We are looking for a crystal among 10 films with (11-20) faces whose net spin moment per atom is 0.21 μB, to within 0.04 μB. Each candidate is calculated with LDA in the unnamed plane-wave code, one after the other.

Previous calculations supply the density of states near the Fermi level of each candidate. They are summarised in the following table.

```
candidate         crystal structure                    film  DOS within 0.2 eV of the Fermi level (states/eV per atom)
MnMoN2(11-20)              P6_3/mmc                   4.2 Å                                                       0.77
CaMn2AsP(11-20)                P3m1                   7.5 Å                                                       0.57
Fe3CoNiPt(11-20)               P3m1                   7.9 Å                                                       1.04
CdNiO2(11-20)                  P3m1                   4.9 Å                                                       0.46
Co2Pt3Ir(11-20)                   –  8 Å, Ir at the surface                                                       1.46
NaFeO2(11-20)                  R-3m                   8.6 Å                                                       0.59
CoPt(11-20)                       –  8 Å, Co at the surface                                                       1.31
Co2NiPt3(11-20)                   –  8 Å, Ni at the surface                                                       1.44
FeCo2Pt3(11-20)                   –  8 Å, Fe at the surface                                                       1.20
TiAlO3(11-20)                   R3c                   4.9 Å                                                       0.34
```

Among films with (11-20) faces, a higher density of states near the Fermi level has mostly gone together with a larger net spin moment per atom in earlier results. That trend helps decide which candidate to try next.

1. The first candidate is Co2NiPt3(11-20), and its net spin moment per atom comes out as 0.93 μB.
2. The target lies lower, so we went to a crystal with a lower density of states near the Fermi level: Fe3CoNiPt(11-20), at 1.04 states/eV per atom, which gives 1.75 μB.
3. This is a step away from the target. Fe3CoNiPt(11-20) does not follow the rule of thumb, so the density of states near the Fermi level cannot be the whole story. Since the value is too high, we picked CdNiO2(11-20), which has a lower density of states near the Fermi level of 0.46 states/eV per atom. The result is 0.50 μB.
4. Too high. We therefore moved to a lower density of states near the Fermi level and took TiAlO3(11-20), with 0.34 states/eV per atom. It yields 0.20 μB.

This crystal meets the target within the tolerance, so no further candidates were needed after four runs.